Question for this entry: which of the 14 crystals of space group F-43m that contain oxygen reaches an effective electron mass of 0.259 mₑ (within 0.020 mₑ)? Each candidate gets its own PBEsol calculation in Quantum ESPRESSO.

Listing the minimum direct gap of each candidate, taken from calculations done before:

```
candidate,minimum direct gap (eV)
CaTaSbO6,3.18
BaCaZrTiO6,2.42
Li6AsClO5,3.80
Li5PO,0.74
CsCaHfNbO6,2.49
ZnGa4CdO8,2.04
BaSrZrTiO6,2.40
HfTiSnPbO6,2.03
Sc4ZnCdO8,3.03
SiCO4,5.87
Li5AsO,0.47
KCaHfNbO6,2.50
SrLiZrNbO6,2.41
KCaNbPbO6,1.80
```

Among crystals of space group F-43m that contain oxygen, a larger minimum direct gap has mostly gone with a larger effective electron mass in earlier results, so I let that guide the choice. I started with Li5PO and got 0.153 mₑ. That is too low, so next is a crystal with a larger minimum direct gap: HfTiSnPbO6, at 2.03 eV. It gives 0.252 mₑ. Good enough: this crystal meets the target, and it took two runs.